Using UPET with PET-OMat-S, we search for the thickness of a film with (10-10) faces that gives ZnS (P6_3mc) a mean nearest-neighbour distance of 2.2604 Å, accepting any result within 0.0020 Å of this value. Runs are available at 6.7, 10, 13.3 and 16.7 Å and at no other setting.

The search opens with a run at 13.3 Å, which gives 2.2962 Å. This value is too high, and since a single run does not show which way to go, a second run is made at 10 Å. It gives 2.2824 Å.

Moving on in the same direction, as the last step did not go far enough, we calculate at 6.7 Å and obtain 2.2598 Å. This lies within the tolerance around the target of 2.2604 Å, so the search ends here after three runs.